Dependence of the density of Si7C3 (R3m) on the biaxial strain in the (0001) plane

Which biaxial strain in the (0001) plane brings the density of Si7C3 (R3m) to 2.81 g/cm³, within 0.01 g/cm³, was established by successive MEAM calculations with LAMMPS. Calculations are available only at -1.5, -0.75, +0.75 and +1.5 %, so the search is confined to these settings.

Starting at -0.75 %, the calculation gives 2.78 g/cm³. Because stretching a crystal usually lowers its density, a result that is too low points to the side of the range where -1.5 % lies, and the run at that setting gave 2.81 g/cm³. This lies within the tolerance, and the search ended there.